**Searching crystals that contain zinc for one with the wanted band gap**

Here is how I searched 10 crystals that contain zinc for a band gap of 0.895 eV, to within 0.100 eV. Each candidate was calculated separately with PBEsol in VASP.

The table below lists the mean nearest-neighbour distance of each candidate, which I took from earlier calculations.

| candidate | mean nearest-neighbour distance (Å) |
|---|---|
| ZnAl4Ni (I422) | 2.514 |
| MgZnCd2Se4 (I-4) | 2.511 |
| MgZnCd2S4 (Cm) | 2.405 |
| KEuZn5Pd5 (Cmm2) | 2.648 |
| MgZnHg6Te6SeS (R3m) | 2.637 |
| ZnFe2Co4Si (P4/nmm) | 2.388 |
| Mg2Zn9SnO12 (P31m) | 1.986 |
| Na6ZnSn2 (C2/m) | 2.967 |
| Mg3ZnO4 (Cmmm) | 2.101 |
| ZnBeO2 (I-42d) | 1.738 |

Earlier results for crystals that contain zinc show that those with a larger mean nearest-neighbour distance mostly have a smaller band gap, so I used that to guide my choice. The first crystal I calculated was MgZnCd2S4, which gave 1.623 eV. Too high. Next I took MgZnHg6Te6SeS, whose mean nearest-neighbour distance is larger (2.637 Å), and got 0.000 eV. A straight line through the last two results puts the target at a mean nearest-neighbour distance of about 2.509 Å. Of the crystals left, MgZnCd2Se4 comes nearest (2.511 Å), and it gave 1.129 eV. The last two points, on a straight line, suggest a mean nearest-neighbour distance of about 2.537 Å. Among those left, ZnAl4Ni is nearest with 2.514 Å. It came out at 0.000 eV. I've now made four runs in total and found no crystal that fits. Given the rule I followed in choosing candidates, the results point to a mean nearest-neighbour distance somewhere from 2.511 Å to 2.514 Å, yet no remaining candidate sits in that interval. MgZnCd2Se4 came nearest, with 1.129 eV.